A target density of states near the Fermi level among crystals that contain iodine

We now seek, among 8 crystals that contain iodine, a crystal with a density of states near the Fermi level of 0.611 states/eV per atom, allowing 0.008 states/eV per atom. The density of states near the Fermi level is obtained with PBE+rVV10L in VASP for one candidate after another. All crystal structures were first relaxed with a different method, namely PBE+D3(BJ), and then used in these calculations. The table below gives the mean atomic mass of each candidate, which is known beforehand.

\begin{tabular}{lrr}
\hline
candidate & structure & mean atomic mass (u) \\
\hline
SbAs2PI2 & P-6m2 & 92.73 \\
NbSbAs2I2 & P-6m2 & 103.05 \\
VSbAs2I2 & P-6m2 & 96.06 \\
Fe2AsI & P4mm & 78.38 \\
TaSbAs2I2 & P-6m2 & 117.73 \\
Ru2I3Br3 & Amm2 & 102.82 \\
YCI & C2/m & 75.94 \\
BiSbAs2I2 & P-6m2 & 122.40 \\
\hline
\end{tabular}

For crystals that contain iodine, previous results indicate that the mean atomic mass and the density of states near the Fermi level tend to rise together, those with a higher mean atomic mass mostly having a higher density of states near the Fermi level. We use this to pick candidates.

First we calculate NbSbAs2I2, which gives 0.644 states/eV per atom. This is too high, so the next candidate should have a lower mean atomic mass: Ru2I3Br3, with a mean atomic mass of 102.82 u. It gives 0.761 states/eV per atom. With Ru2I3Br3 the value moved the wrong way. The mean atomic mass guides the search, but it does not decide everything, and we carry on. To bring the value down, we move to a lower mean atomic mass and take SbAs2PI2, at 92.73 u. The calculation gives 0.552 states/eV per atom. A straight line through the last two points meets the target at a mean atomic mass of about 95.58 u. The nearest candidate left, VSbAs2I2 with 96.06 u, gives 0.612 states/eV per atom. This crystal satisfies the search, which ends here after four runs.